### Choosing the biaxial strain in the (010) plane that gives Cd2TeS (Cm) a target band gap

Let us find the biaxial strain in the (010) plane at which Cd2TeS (Cm) reaches a band gap of 0.30 eV, to within 0.02 eV. We try settings one at a time, calculating each with GPAW 26.7.0 at the r2SCAN level. The available settings are limited to 0, +1, +2 and +3 %.

As a starting point we take 0 %, which gives 0.57 eV.
We began at one end of the range and got a value above the target. The search can only continue in one direction now. Trying +2 % gives 0.36 eV.
Drawing a straight line through the last two points, we expect the target near +2.6 %. We run the closest setting, +3 %, and get 0.25 eV.
The search ends without a match. The target of 0.30 eV falls between +2 % and +3 %, two neighbouring settings, and neither is close enough. The better of them is +3 %, at 0.25 eV. A straight line between their results crosses the target at about +2.5 %.